My aim in this section is to find the biaxial strain in the (010) plane at which CuAg2Sn (P2_1/m) attains a density of 9.979 g/cm³, to within 0.009 g/cm³. The calculations were done with PBEsol, using VASP. The available data are limited to the settings -2.25, -1.5, -0.75 and 0 %.

The first run, at −0.75 %, gives 9.911 g/cm³. The value so far is too low. Since stretching a crystal usually lowers its density, I move to −2.25 %, which gives 10.024 g/cm³.

Drawing a straight line through the two most recent points, I expect the target at about −1.65 %. The nearest setting I can use is −1.5 %, giving 9.973 g/cm³. That is close enough to 9.979 g/cm³, and the search is complete.